Target: a density of 5.64 g/cm³ within 0.02 g/cm³ for AlGa3In4PN7 (Pm). Variable: biaxial strain in the (001) plane. Calculations: PBE, VASP. Restriction: the setting is limited to 0, +1.5, +3 and +4.5 %.

At 0 %, the first run gives 5.85 g/cm³. The value so far is too high. Since stretching a crystal usually lowers its density, the next setting is +1.5 %, on the side this indicates. It gives 5.74 g/cm³. The linear estimate is about +2.9 %, and the nearest setting available is +3 %. It gives 5.64 g/cm³. The result lies within the tolerance around the target 5.64 g/cm³. The search stops after three runs.